Finding a target volume per atom for Cu2HgGeS4 (I-42m) by varying the strain along [110] under uniaxial stress

Here we search for the strain along [110] under uniaxial stress that gives Cu2HgGeS4 (I-42m) a volume per atom of 20.02 Å³, with a tolerance of 0.01 Å³, by running PBE0 calculations in the unnamed code. Runs are available at -2.25, -1.5, -0.75 and 0 % and at no other settings.

To begin, we try 0 %. The result is 20.14 Å³. It helps to recall that stretching a crystal usually gives it more volume. With the value too high, this points us toward -1.5 %, which gives 20.02 Å³. This result is close enough to the target, so the search stops after two runs.